We determine the biaxial strain in the (100) plane at which the mean nearest-neighbour distance of WMo2 (Fmmm) reaches 2.7251 Å within 0.0020 Å, using rev-vdW-DF2 calculations in CP2K. Within this study, simulations are restricted to -2, -1, 0, +1 and +2 %.

Initially, at 0 %, the value is 2.7356 Å. Physical reasoning sets the next step: stretching a crystal usually moves its atoms apart. As the value is too high, the search continues at -2 % and obtains 2.7134 Å.

A straight line through the last two runs reaches the target near -0.9 %. The nearest available setting, -1 %, gives 2.7243 Å. This value is within the tolerance, and the search stops here after three runs.